Using r2SCAN in the unnamed code, I calculate the density of states near the Fermi level of 9 crystals that contain lanthanum one by one until one comes to 0.27 states/eV per atom, within 0.02 states/eV per atom. Earlier calculations give the mean nearest-neighbour distance for each candidate, as listed here.

```
candidate  structure  mean nearest-neighbour distance (Å)
LaTiAl2O6        R32                                1.953
La2InNi2      P4/mbm                                2.797
LaAg2         P6/mmm                                2.959
LaCr2B6         Immm                                1.986
LaGaGe        I4_1md                                2.707
LaPd2Sb2      P4/nmm                                2.805
LaNi2SiPb       I4mm                                2.519
LaNi2SiSn       I4mm                                2.522
LaHfN2          R-3m                                2.353
```

To pick candidates, I rely on what earlier results show for crystals that contain lanthanum: those with a larger mean nearest-neighbour distance mostly have a higher density of states near the Fermi level.

I start with LaCr2B6. The calculation gives 0.42 states/eV per atom.

The result is above the target. I therefore choose LaTiAl2O6, with a smaller mean nearest-neighbour distance of 1.953 Å, and get 0.27 states/eV per atom.

So this crystal is the one I wanted, and I stop here.